We search 10 crystals that contain zinc for one with a formation energy of -0.740 eV/atom, within 0.030 eV/atom, computing candidates one by one with r2SCAN in GPAW.

Known values of mean atomic mass for all candidates:

```
candidate	mean atomic mass (u)
TiZnTl2S4 (C2/m)	81
Mg2Zn2Cd4Te5Se3 (Pm)	94
MgZnCd2S4 (P3m1)	55
ZnCd5Se3S3 (P3m1)	80
Zn3Pb3Te5S (P3m1)	124
MgZnGeO4 (Cm)	32
Mg2ZnCdSe2S2 (C2/m)	56
Zn5PbS6 (P3m1)	61
Zn4TeSe2S (P1)	72
LiZnSb (P4/nmm)	65
```

For crystals that contain zinc, earlier results mostly pair a higher mean atomic mass with a higher formation energy. Candidates are picked with this in mind.

First up is TiZnTl2S4: -0.916 eV/atom.

Below target, so we choose a higher mean atomic mass. Mg2Zn2Cd4Te5Se3 (94 u) gives -0.754 eV/atom.

Here the search ends, since this is the crystal that was looked for.